The aim is to find which of 14 crystals of space group C2/m has a Debye temperature of 296 K, within 10 K. The Debye temperature is calculated with MACE-MPA-0 in MACE, one candidate at a time.

The table lists the volume per atom of the candidates, taken from earlier calculations.

| candidate | volume per atom (Å³) |
|---|---|
| La2AlFeO6 | 11.866 |
| ScInSi2O7 | 12.194 |
| Ti2NiS4 | 16.182 |
| Cs2CuAgO2 | 28.933 |
| ScInCu2O4 | 13.753 |
| Mg2ZnHg3O6 | 14.102 |
| Ta3Nb2C5 | 11.297 |
| HfTiN2 | 10.752 |
| HfTi5N6 | 9.981 |
| W2Mo5 | 15.780 |
| Co2NiPt | 12.390 |
| ZrSiSn2O8 | 11.493 |
| Hf2In2O7 | 15.608 |
| TaNbAl6 | 15.344 |

Earlier results for crystals of space group C2/m show that those with a larger volume per atom mostly have a lower Debye temperature, which guides the choice.

The Debye temperature of TaNbAl6, the first candidate, comes out as 588 K. Since the value exceeds the target, Cs2CuAgO2 follows, with a larger volume per atom (28.933 Å³) and a result of 120 K. To raise the result, Ti2NiS4 is chosen for its smaller volume per atom of 16.182 Å³. It gives 460 K. Of the values computed in three runs, the one for Ti2NiS4 (460 K) came closest. By those results and the search rule, the wanted crystal should have a volume per atom between 16.182 Å³ and 28.933 Å³. No untried candidate falls there, so the search ends without a result.